## Biaxial strain in the (10-10) plane as a handle on the volume per atom of ZrTi2N3 (P-3m1)

At which biaxial strain in the (10-10) plane does the volume per atom of ZrTi2N3 (P-3m1) reach 10.84 Å³, to within 0.04 Å³? We answer this with PET-OMat-S calculations in UPET. Only the settings -3, -1.5, 0, +1.5 and +3 % are available for runs.

Starting at 0 %, we get 10.46 Å³.

The value so far is too low. Since stretching a crystal usually gives it more volume, the next run uses +3 %, which gives 10.86 Å³. This is within the tolerance, so the search ends here.